Calculations with PBE in the unnamed code are used to find which of 11 crystals of space group Cmcm has a formation energy of −2.08 eV/atom, within 0.06 eV/atom. They are made for one candidate at a time.

Previous calculations provide the mean nearest-neighbour distance for all candidates. They are shown in the table that follows.

| candidate | mean nearest-neighbour distance (Å) |
|---|---|
| CsYZnTe3 | 2.9611 |
| TaCuO3 | 1.9043 |
| YGa2N3 | 2.0313 |
| Cr4O5 | 2.0252 |
| Ni3Se2S | 2.2322 |
| YIn2N3 | 2.2092 |
| AsPO4 | 1.6383 |
| YAl2N3 | 1.9958 |
| Mn4O5 | 2.0126 |
| TaPO4 | 1.6409 |
| La4BiSb | 3.3494 |

Within crystals of space group Cmcm, earlier results show a larger mean nearest-neighbour distance mostly paired with a higher formation energy, and this is what guides the choice here.

For TaCuO3, the first candidate, the calculation gives a formation energy of −1.96 eV/atom.

To bring the value down, we move to a smaller mean nearest-neighbour distance and take TaPO4, at 1.6409 Å. The calculation gives −2.10 eV/atom.

Its result lies within the tolerance of the target, so this is the crystal sought, found after two runs.